### Which of the crystals of three elements has the wanted Fermi velocity

This search goes through 9 crystals of three elements to find one whose Fermi velocity is 2.3 ×10⁵ m/s, within 0.1 ×10⁵ m/s. Candidates are run one at a time with PBEsol in GPAW. We start from the mean nearest-neighbour distance of the candidates, taken from earlier calculations and collected in the table below.

| candidate | structure | mean nearest-neighbour distance (Å) |
|---|---|---|
| MnCoNi2 | C2/m | 2.4404 |
| GaCuTe2 | P4/mmm | 2.7696 |
| Ti2SiSn | P-6m2 | 2.6806 |
| Nb2GeS | Imm2 | 2.5209 |
| AlAuO2 | P3m1 | 1.8970 |
| NbCo2Cu | P4/mmm | 2.5258 |
| Ni2BrN | P-4m2 | 1.9929 |
| Cd2SeS | R-3m | 2.7356 |
| Ga2SbCl | R-3m | 2.8314 |

In earlier results for crystals of three elements, the Fermi velocity has mostly been higher where the mean nearest-neighbour distance is larger, so the mean nearest-neighbour distance serves as a guide for picking candidates.

For the first candidate, Ti2SiSn, the calculation gives 4.0 ×10⁵ m/s. That is too high, so the next candidate has a smaller mean nearest-neighbour distance: MnCoNi2, with 2.4404 Å. It gives 2.3 ×10⁵ m/s. Its result is within the tolerance, so the search stops here with this crystal as the answer.